The density of 12 crystals with the Heusler structure is calculated one by one with HISS in the unnamed plane-wave code until one comes to 13.49 g/cm³ within 0.40 g/cm³. The mean atomic mass is already known for each candidate:

| candidate | mean atomic mass (u) |
|---|---|
| TaW2Mo | 161 |
| LiNi2Ge | 49 |
| MnAlCu2 | 52 |
| HfAlNi2 | 81 |
| Al2CoIr | 76 |
| ZrAlNi2 | 59 |
| Al2CuIr | 77 |
| VAlNi2 | 49 |
| Al2PtIr | 110 |
| TiTaW2 | 149 |
| FeCo2Ge | 62 |
| TaNbW2 | 160 |

Within crystals with the Heusler structure, earlier data link a higher mean atomic mass with a higher density in most cases. This guides the choice, and the rule is not applied beyond crystals with the Heusler structure.

A first calculation for TaNbW2 yields 16.05 g/cm³. Too high: the search moves to a lower mean atomic mass, choosing TiTaW2 (149 u). The result is 15.24 g/cm³. Above target, so a lower mean atomic mass is needed. Al2PtIr, at 110 u, gives 13.33 g/cm³. This crystal is the one sought, and the search ends after three runs.